Calculations with SevenNet-l3i5 in SevenNet 0.13.0 are used to find the share of Ti replaced by Sn at which TiO2 (P6_222) has a lattice parameter a of 5.8742 Å. A deviation of up to 0.0200 Å is accepted. The search is limited to the settings 0, 33.3, 66.7 and 100 %, since runs are possible there and nowhere else.

The first setting is 66.7 %, and it gives 6.0265 Å. That is too high. One run does not show which way to go, so a second run is made at 0 %. It gives 5.7633 Å. Drawing a straight line through the last two results puts the target near 28 %. The next run is at 33.3 %, the nearest setting available, and gives 5.8733 Å. That lies within the tolerance around the target of 5.8742 Å. The search stops here.